### Searching crystals of space group Amm2 for a crystal of given band gap

Goal: find, among 11 crystals of space group Amm2, one with a band gap of 2.864 eV (±0.100 eV). Each candidate is calculated in turn with PBE in Quantum ESPRESSO.

The mean nearest-neighbour distance of every candidate is already known from previous calculations:

| candidate | mean nearest-neighbour distance (Å) |
|---|---|
| Ga2In2AsP3 | 2.466 |
| Sr2ZrTiO6 | 2.073 |
| Ga4SbAs2P | 2.464 |
| MgCd2CuO4 | 2.042 |
| TiZnBi2O6 | 1.937 |
| CaZn3S4 | 2.389 |
| Ba2CaTi3O9 | 2.039 |
| Zr5HfTi4Si6 | 2.700 |
| SiC7 | 1.597 |
| Zr2HfTiSe8 | 2.576 |
| RuMoSi2Ge2 | 2.639 |

Going by past results for crystals of space group Amm2, those with a larger mean nearest-neighbour distance mostly show a smaller band gap, and the candidate is chosen accordingly. First candidate RuMoSi2Ge2, result 0.000 eV. Too low. A smaller mean nearest-neighbour distance should help, so the next candidate is TiZnBi2O6, with a mean nearest-neighbour distance of 1.937 Å. It gives 2.918 eV. This crystal fits, so the search stops.